This search looks for the biaxial strain in the (001) plane that brings the mean nearest-neighbour distance of RbAlCuN2 (P-4m2) to 2.2019 Å. A deviation of up to 0.0006 Å is accepted. All runs use PET-OMat-S in UPET 0.3.1. The set of possible settings was limited to 0, +0.5, +1 and +1.5 %.

A first calculation at +1 % returns 2.1974 Å.

The value obtained so far is too low. Since stretching a crystal usually moves its atoms apart, the search moves to +1.5 %. This run gives 2.2015 Å.

The result is within the tolerance. No further runs are needed.